We searched for the biaxial strain in the (0001) plane that gave Al2In3Sb3As2 (R3m) a strain normal to the plane of 0.62 %, within 0.10 %. The calculations used PET-OMat-S in UPET. The answer had to come from runs at -2, -1, +1 and +2 %. Those were the only settings allowed.

The first run was at −2 %. It gave 1.19 %. We had a value that was too high. The physics was clear: a crystal that is stretched in a plane usually gets thinner across it. So −1 % came next. Its result was 0.57 %. This was within the tolerance. The search stopped. Interpolating between the runs, exactly 0.62 % would have been reached at about −1.08 %.